### How the biaxial strain in the (0001) plane controls the minimum optical phonon frequency of ZrB2 (P6/mmm)

The question here is at which biaxial strain in the (0001) plane the minimum optical phonon frequency of ZrB2 (P6/mmm) reaches 463 cm⁻¹, within 1 cm⁻¹, and we answer it with PBE calculations in GPAW 26.7.0. We're limited here, because the only settings available for a run are -3.6, -2.4, -1.2 and 0 %.

Our opening run at 0 % yields 451 cm⁻¹. An extreme setting was tried first, and its value is too low. The search therefore moves to the remaining side, starting with -1.2 %, which yields 456 cm⁻¹. A straight line through the last two runs reaches the target at about -2.9 %. The nearest setting we can use is -2.4 %, and it gives 460 cm⁻¹. Drawing a straight line through the last two points puts the target near -3.3 %, so we go to -3.6 %, the closest available setting, and get 463 cm⁻¹. That is within the tolerance of the target, so the search stops here.